### The number of layers at which WO2 (P6_3/mmc) reaches a chosen band gap

Using GLLB-SC in GPAW 26.7.0, we calculate the band gap of WO2 (P6_3/mmc) at several values of the number of layers until it reaches 1.770 eV, within 0.010 eV. All structures had been relaxed with rev-vdW-DF2 before the properties were calculated with a different method. Here the available settings are 1, 2, 3 and 4 layers, and results exist for no others.

At 3 layers, the first run gives a value of 1.798 eV.

That lies above the target. To learn which way to move, we add a run at 1 layer, which gives 2.038 eV.

This moved away from the target, so we turn round and try 4 layers, on the other side, obtaining 1.774 eV.

That is close enough to the target, and the search is complete after three runs.